Target density of states near the Fermi level for TaRu2W (Pmmm): search over pressure

For TaRu2W (Pmmm), we look for the pressure at which the density of states near the Fermi level equals 0.96 states/eV per atom to within 0.01 states/eV per atom. Each run uses PBEsol in VASP 6.6.1. Only the settings 0, 5, 10, 15 and 20 GPa can be computed, and the search is restricted to them.

The first run, at 0 GPa, gives 1.05 states/eV per atom. Run one was made at the edge of the available settings. Its value was too high, which leaves settings on one side only. Setting 5 GPa comes next and gives 1.03 states/eV per atom.

Drawing a straight line through the last two points gives about 22.5 GPa. The nearest setting we can use, 20 GPa, yields 0.96 states/eV per atom. This is within the tolerance, so the search stops here.